### A step-by-step screen of crystals that contain gallium for a wanted minimum direct gap

This search asks which of 12 crystals that contain gallium reaches a minimum direct gap of 1.492 eV, with a tolerance of 0.080 eV. The calculations use r2SCAN in VASP and treat the candidates one by one.

Earlier calculations have already provided the mean nearest-neighbour distance for every candidate, as shown in the table below.

\begin{tabular}{lrr}
\hline
candidate & structure & mean nearest-neighbour distance (Å) \\
\hline
AlGa3S6 & R3 & 2.3829 \\
AlGaSe2 & I4/mcm & 2.5749 \\
Ga8As5P3 & P2 & 2.3966 \\
Al2GaIn2P5 & R3m & 2.3957 \\
GaIn4N5 & I-4 & 2.0599 \\
Al2Ga3InN6 & R3 & 1.9283 \\
Sr2GaSbO6 & Fm-3m & 2.1340 \\
Ga4InAs5 & I-4 & 2.4725 \\
AlGaIn3P5 & R3m & 2.4361 \\
Al2GaAs3 & Imm2 & 2.4559 \\
AlGa2P3 & P6\_3mc & 2.3611 \\
AlGaO3 & R32 & 1.8946 \\
\hline
\end{tabular}

A helpful pattern comes from earlier results for crystals that contain gallium: when the mean nearest-neighbour distance is larger, the minimum direct gap is mostly smaller. We use this to decide where to look.

The first candidate is Ga4InAs5, and the calculation gives a minimum direct gap of 0.723 eV. To bring the value up toward the target, we pick a crystal with a smaller mean nearest-neighbour distance, namely AlGa2P3 with 2.3611 Å. It yields 2.011 eV. From a linear estimate based on the last two results, the target lies at a mean nearest-neighbour distance of about 2.4060 Å. Among those left, Ga8As5P3 is nearest (2.3966 Å) and gives 1.436 eV. That is close enough to 1.492 eV, which makes this crystal the one we wanted. We needed three runs to find it.